Looking through crystals that contain indium for the required volume per atom

My aim is a crystal among 10 crystals that contain indium with a volume per atom of 14.7 Å³, give or take 0.5 Å³. I run PBE+D3(BJ) calculations in the unnamed plane-wave code for one candidate after another. The candidates are listed below with their known values of mean atomic mass.

| candidate | mean atomic mass (u) |
|---|---|
| GaIn2Se3 (P1) | 89.38 |
| InAuBr4 (R-3m) | 105.23 |
| GaInSe2 (P-3m1) | 85.62 |
| In2CdSiO4 (P-3m1) | 54.27 |
| In4TeSeS2 (P3m1) | 91.25 |
| ZnIn2S4 (P6_3mc) | 60.47 |
| InAgCl2F2 (P4mm) | 55.26 |
| In4Se3S (R3m) | 91.03 |
| In2Te3 (R-3m) | 122.49 |
| Ga2In2Te3S (R3m) | 97.99 |

Earlier results for crystals that contain indium show that those with a higher mean atomic mass mostly have a larger volume per atom, and I used this to guide my choice. First I calculated GaInSe2, and the volume per atom is 26.9 Å³. Since the result is too high, I moved to InAgCl2F2, whose mean atomic mass is lower at 55.26 u. The result is 18.2 Å³. The value is above the target. I therefore chose In2CdSiO4, with its lower mean atomic mass of 54.27 u, and got 14.6 Å³. This crystal is the one that matches the target of 14.7 Å³, so the search is complete.